The isotropic strain is to be found at which Cu (P6_3/mmc) has a volume per atom of 10.6 Å³, within 0.1 Å³. Calculations are done with PBEsol in the unnamed plane-wave code. Runs can be performed at the following settings only: -2.25, 0, +0.31, +0.78 and +3.78 %.

At +0.78 %, the first result is 11.6 Å³. The value so far is too high. Since a stretched lattice has more volume per atom, 0 % was run next. It gave 11.3 Å³. The last two runs, joined by a straight line, point to about −1.82 %. At −2.25 %, the nearest available, 10.6 Å³ is obtained. This is within the tolerance of the target, and the search ends.